Search for the strain along [001] under uniaxial stress that sets the uniaxial stress of NaLiCu2Se2 (P4mm)

At what strain along [001] under uniaxial stress does the uniaxial stress of NaLiCu2Se2 (P4mm) reach 0.65 GPa, within 0.07 GPa? Calculations with PBEsol in VASP 6.6.1 are used to answer this. The available settings are limited to -3, -1.5, +1.5 and +3 %.

A first calculation at -3 % gives -0.77 GPa. So far the value is too low. The next setting, -1.5 %, is chosen on the side indicated by the fact that more stretching needs more tensile stress, and it gives -0.33 GPa. From a linear estimate through the last two points, the target lies at about +1.8 %. The run at the nearest available setting, +1.5 %, gives 0.35 GPa. The last two runs, joined by a straight line, point to about +2.8 %. At +3 %, the nearest available setting, the result is 0.65 GPa. The result lies within the tolerance, so the search stops here.